## Finding the biaxial strain in the (0001) plane for a target mean nearest-neighbour distance in Ti3GeC2 (P6_3/mmc)

At which biaxial strain in the (0001) plane does the mean nearest-neighbour distance of Ti3GeC2 (P6_3/mmc) come to 2.1870 Å, within 0.0010 Å? This is answered with calculations in the unnamed plane-wave code, using PBEsol. The only settings that can be computed are -1.5, -0.75, 0, +0.75 and +1.5 %.

At +1.5 %, the first run gives 2.2137 Å. The last value was too high. It is known that stretching a crystal usually moves its atoms apart. We therefore try +0.75 %. With this setting the result is 2.2068 Å. By a linear estimate, the target lies at about -1.40 %. We take the nearest available setting, -1.5 %. The result is 2.1866 Å. The result falls inside the tolerance. The search is complete.